# Finding the strain along [001] under uniaxial stress that gives NbFePb2O6 (P4/mmm) a wanted uniaxial stress

At which strain along [001] under uniaxial stress does the uniaxial stress of NbFePb2O6 (P4/mmm) reach 2.5 GPa, within 0.2 GPa? To answer this, calculations with PBE in VASP are run at several settings. For this question we are restricted to runs at -2, -1, +1 and +2 %.

The first run, at −2 %, gives −2.3 GPa.

The result up to this point is too low. It is known that more stretching needs more tensile stress, so the setting has to be shifted accordingly, and with −1 % the calculation gives −1.2 GPa.

If the last two results are joined by a straight line, the target falls at about +2.4 %. The closest setting on offer is +2 %, which gives 2.4 GPa.

This meets the target of 2.5 GPa within the tolerance, and so the search is finished.